Which of these 11 crystals of four elements reaches an effective hole mass of 0.30 mₑ, within 0.04 mₑ? Candidates are calculated singly with PBE in VASP 6.6.1.

Below, minimum direct gap for each candidate, taken from earlier calculations.

| candidate | minimum direct gap (eV) |
|---|---|
| Si2GeSnS8 (P3) | 0.9 |
| ScAl2GaN4 (P4mm) | 0.8 |
| MgPb2Se2S (P-3m1) | 0.7 |
| Al3InAs2P2 (Pm) | 1.2 |
| AlGaTlP3 (Imm2) | 0.7 |
| Mg2Zn5SeS6 (R3m) | 1.7 |
| AlInCu2S4 (P-3m1) | 1.3 |
| Sc3Al2InN6 (P3m1) | 1.7 |
| HfSn2Pb3O9 (P4/mmm) | 2.2 |
| SrCaZr2O6 (Cmmm) | 3.4 |
| Sr4NbBiO8 (C2/m) | 1.2 |

For crystals of four elements, earlier results show that those with a larger minimum direct gap mostly have a larger effective hole mass, so the choice follows minimum direct gap.

First, SrCaZr2O6. Its effective hole mass comes out as 1.29 mₑ. Too high, so the next pick has a smaller minimum direct gap: Mg2Zn5SeS6, 1.7 eV, giving 0.64 mₑ. By a straight line through the last two points, the target needs a minimum direct gap near 0.8 eV. ScAl2GaN4, with 0.8 eV, is closest among the rest and yields 0.32 mₑ. Its value matches 0.30 mₑ within the tolerance, so this is the crystal looked for.